The target is an effective hole mass of 1.44 mₑ, with a tolerance of 0.07 mₑ, among 8 crystals of space group P2_1/m. Each candidate is calculated separately with rev-vdW-DF2 in VASP.

Earlier calculations give the band gap for every candidate, listed below.

| candidate | band gap (eV) |
|---|---|
| HfS3 | 1.028 |
| WMoTe3Se | 0.691 |
| Tl4O3 | 0.732 |
| Ge3SO6 | 3.002 |
| SrSnO2 | 1.677 |
| Ge3SnSe4 | 0.484 |
| CrMoO6 | 1.313 |
| PbSnS2 | 0.884 |

Earlier results for crystals of space group P2_1/m show that those with a larger band gap mostly have a larger effective hole mass. That guides the choice of the next candidate.

First up is Tl4O3. Its effective hole mass comes out at 0.65 mₑ. That is too low, so the next pick has a larger band gap: SrSnO2, with 1.677 eV. It gives 3.15 mₑ. A straight line through the last two results puts the target at a band gap of about 1.031 eV. Of the remaining candidates, HfS3 comes closest with 1.028 eV, and it gives 0.66 mₑ. From the last two results, the linear estimate is a band gap of about 1.231 eV. Among those left, CrMoO6 is nearest with 1.313 eV. It gives 1.99 mₑ. No hit this time. The computed values point to a band gap between 1.028 eV and 1.313 eV for the crystal we are after, and no remaining candidate sits in that range. CrMoO6 came closest with 1.99 mₑ.